To identify the strain along [110] under uniaxial stress giving a bulk modulus of 216.2 GPa (tolerance 1.0 GPa) for SiC (zinc blende), we performed PBEsol calculations in Quantum ESPRESSO at several settings. Runs are available at -2, -1, 0, +1 and +2 % and at no other settings.

We began at 0 %, which yields 222.0 GPa. This is too high, and since a single run does not indicate which direction to take, a second run was performed at -1 %. It gives 228.0 GPa. A linear estimate based on the last two points places the target near +1.0 %. We therefore ran at +1 %, the closest setting available, and obtained 216.2 GPa. This lies within the tolerance, and the search ends here.